In this example, the biaxial strain in the (0001) plane is sought at which the in-plane stress of AlCuC2O6 (R-3) reaches -2.2 GPa, within 0.5 GPa. The question is answered by calculations with r2SCAN in the unnamed code. The choice of settings is limited, since a run can be set up only at -1.5, -0.75, +0.75 and +1.5 %.

To begin with, a calculation is made at +0.75 %. It gives 2.2 GPa.

So far the result is too high. It is known that more stretching needs more tensile stress. Accordingly, -1.5 % is tried next, and -4.6 GPa is obtained.

The next setting is found with a straight line through the last two runs, which meets the target at about -0.71 %. At -0.75 %, the nearest setting available, a value of -2.3 GPa is obtained.

The result is close enough to the target, -2.2 GPa, and no further runs are needed. In total, three runs were made.